Search over pressure for a specified density of SnO (Cmc2_1)

We require the pressure that brings the density of SnO (Cmc2_1) to 6.8 g/cm³ (tolerance 0.1 g/cm³). Runs were made with VASP 6.6.1 at the PBE+D3(BJ) level. Runs are limited to 0, 0.5, 1 and 2 GPa, and no intermediate settings are available.

We began at 0 GPa, which gives 6.4 g/cm³.

It is known that pressure raises the density. As the present value is too low, the next run uses 0.5 GPa, which returns 6.5 g/cm³.

The last two runs, joined by a straight line, point to about 2.00 GPa. The run at 2 GPa, the nearest available, gives 6.8 g/cm³.

The result is within tolerance of the target of 6.8 g/cm³, and the search closes here.